Solution: choosing one of the crystals that contain aluminium by its band gap

Here I look among 9 crystals that contain aluminium for one with a band gap of 3.1 eV within 0.1 eV, calculating each candidate in turn with PBEsol+D3(BJ) in GPAW 26.7.0. The geometries come from a prior relaxation with PBE.

The mean atomic mass of each candidate is already known and listed below.

```
candidate      structure  mean atomic mass (u)
Al2InAs2P           Imm2                  58.3
AlIn3O6               R3                  46.7
AlGa2As2P          I-4m2                  57.9
Mg2Al2O5             P-1                  20.3
GaAlSb2            P-4m2                  85.1
Al2BiSb            I-42d                  96.2
Al2Ga4As3P2N          C2                  52.8
AlGaSbAs      I2_12_12_1                  73.3
Al3Ga2As3P2         Imm2                  50.7
```

In earlier results for crystals that contain aluminium, the band gap is mostly smaller when the mean atomic mass is higher. This tells me which candidate to try.

I start with Al2InAs2P, whose band gap comes out as 1.2 eV. Too low. I move to a lower mean atomic mass and choose Mg2Al2O5 (20.3 u), which gives 3.2 eV. With this I have found the crystal for the target of 3.1 eV after two runs.